For TiNb2CN2 (P3m1), we want the strain along [11-20] under uniaxial stress at which its density equals 7.05 g/cm³ within 0.01 g/cm³. Runs with SevenNet-l3i5 in SevenNet settle this. Calculations were possible only at -2.4, -1.2, 0, +1.2 and +2.4 %.

The search begins at 0 %, with a result of 7.08 g/cm³. The value so far is too high. Since stretching a crystal usually lowers its density, the next setting should lie on the side that corrects this, so we try +2.4 %, which gives 7.02 g/cm³.

A linear estimate from the last two runs puts the target near +1.2 %, so we run at +1.2 %, the closest setting available, and get 7.05 g/cm³. The result is within the tolerance, so the search is complete after three runs in total.